## HfB2 (P6/mmm): choosing the pressure to reach a target density

The question here is at which pressure the density of HfB2 (P6/mmm) reaches 12.04 g/cm³, within 0.03 g/cm³. We answer it with PET-OMAD-S calculations in UPET. The choice is limited to 0, 4, 8, 12 and 16 GPa. Runs at other settings are not possible.

At 0 GPa, the first calculation gives 11.35 g/cm³.

The result so far is too low, and pressure raises the density. On that basis the search continues with 8 GPa, which returns 11.75 g/cm³.

The last two points, joined by a straight line, suggest about 13.8 GPa. We take the nearest available setting, 12 GPa, which gives 11.94 g/cm³.

We need to go further in the same direction, and 16 GPa gives 12.11 g/cm³.

Between the neighbouring settings 12 GPa and 16 GPa the result crosses the target of 12.04 g/cm³, but neither run is within the tolerance. We therefore report the closer one, 16 GPa, with 12.11 g/cm³. A straight line through the two results suggests the target lies at about 14.4 GPa.